The target is a density of 11.045 g/cm³ for Zr3Hf2TaN6 (P3m1), within 0.040 g/cm³, and the variable to adjust is the biaxial strain in the (0001) plane. Each run was a calculation with PBE in VASP. In practice, runs were possible at the following settings and no others: -4.5, -3, -1.5 and 0 %.

At 0 %, the first calculation gives 10.576 g/cm³. It is known that stretching a crystal usually lowers its density. As the result up to this point was too low, this pointed towards -1.5 %, which gave 10.809 g/cm³. A linear estimate from the last two runs puts the target at roughly -3.0 %, so the next run was at -3 %, the closest setting available. It gives 11.056 g/cm³. This lies close enough to the target of 11.045 g/cm³, and the search was therefore stopped after three runs.

The runs are set out below in the order they were done.

```
strain (%),density (g/cm³)
0,10.576
-1.5,10.809
-3,11.056
```